Finding the strain along [001] under uniaxial stress that gives Cr2CuSe4 (spinel) the wanted volume per atom

At which strain along [001] under uniaxial stress does the volume per atom of Cr2CuSe4 (spinel) come to 19.13 Å³, within 0.01 Å³? Calculations with PBEsol in VASP 6.6.1 answer this. The available settings are limited to -0.8, 0, +0.8 and +1.6 %, and no runs are possible between or beyond them.

The search begins at +1.6 %. The result is 19.18 Å³. So far the result is too high. It is known that stretching a crystal usually gives it more volume, and this points to 0 % as the next setting. That run gives 19.08 Å³.

A straight line through the last two runs reaches the target at about +0.80 %. The nearest available setting is +0.8 %, which gives 19.13 Å³. This meets the tolerance, and no further runs are needed.